### NiPdSiGe (Pmm2): finding the pressure that gives the wanted density

This search looks for the pressure giving NiPdSiGe (Pmm2) a density of 8.071 g/cm³, with a tolerance of 0.020 g/cm³. Each run is a PET-OMat-S calculation in UPET. Only 0, 1.5, 3 and 4.5 GPa are on offer as run settings.

We begin at 4.5 GPa, which gives 8.187 g/cm³.

Because pressure raises the density, and the current value is too high, 3 GPa is the setting to try next. It gives 8.109 g/cm³.

The last step went the right way but not far enough, so the next run is at 1.5 GPa, further on. It gives 8.029 g/cm³.

Closing this one unmatched. 3 GPa is the closest result (8.109 g/cm³), but like its neighbour it sits outside the tolerance. Since 8.071 g/cm³ lies between the results for 1.5 GPa and 3 GPa, a straight-line estimate puts it at about 2.3 GPa.